Which strain along [001] under uniaxial stress brings the transverse strain of ScGeSbTe2Se2 (I-4m2) to -0.10 %, within 0.02 %, can be answered with PBE calculations in Quantum ESPRESSO, and that is what was done here. The calculations can only be done at -2.4, -1.2, +1.2 and +2.4 %, not at values in between.

The search begins at -1.2 %, which gives 0.09 %.
The value so far is too high, and since a crystal that is stretched in one direction usually shrinks across it, the next setting to try is +2.4 %, which gives -0.21 %.
A linear estimate from the last two results points to roughly +1.1 %. Running at +1.2 %, the nearest setting to that, gives -0.10 %.
That is within the tolerance of the target, so the search stops here.